Setting the net spin moment per atom of Co2CuAg3Sn2 (Amm2) by strain along [100] under uniaxial stress

The question is at which strain along [100] under uniaxial stress the net spin moment per atom of Co2CuAg3Sn2 (Amm2) reaches 0.305 μB, within 0.004 μB. I answered it with PBEsol calculations in VASP. The settings available to me are -3, -1.5, 0, +1.5 and +3 %, and nothing in between.

Starting at 0 %, I got 0.291 μB. The value is below the target. With a single run the direction is unclear, so I tried +1.5 %. That gives 0.299 μB. Drawing a straight line through the last two points puts the target near +2.6 %. The nearest setting I can use is +3 %. It gives 0.308 μB. That is within the tolerance, so the search stops here.